The aim is a lattice parameter a of 6.8243 Å for Y2Si2O7 (C2/m), within 0.0040 Å, and the share of Y replaced by Sc needed for it is determined by calculation (r2SCAN, the unnamed code). Calculations can be carried out only at the following settings: 0, 10, 16.67 and 25 %.

A first run was made at 25 %, giving 6.8061 Å.
Since the first run, at an extreme setting, gave a value that was too low, the settings on one side only are left. The next run is made with 16.67 %, giving 6.8263 Å.
This agrees with the target of 6.8243 Å within the tolerance. The search is therefore completed, after two runs.
The setting that would give exactly 6.8243 Å is estimated at about 17.49 % by interpolation between the runs.